**The share of Cl replaced by Br at which TiCl4 (P2/c) attains a prescribed lattice parameter c**

The question is at which share of Cl replaced by Br the lattice parameter c of TiCl4 (P2/c) reaches 6.0615 Å, within 0.0200 Å. It is answered by calculations with PET-MAD-S 1.6+D3(BJ) in UPET. At settings other than 0, 37.5, 50, 75 and 100 %, no runs could be done.

Starting at 100 %, one obtains 6.3104 Å. The value from the first run is too high, and that run used the extreme setting. Accordingly, the search continues on the one remaining side with 75 %, which gives 6.1387 Å. The last step went in the right direction but not far enough. The next run is at 37.5 %, further along, and gives 6.0543 Å. Since this value satisfies the tolerance, the search terminates after three runs. The interpolated setting for exactly 6.0615 Å is about 40.7 %.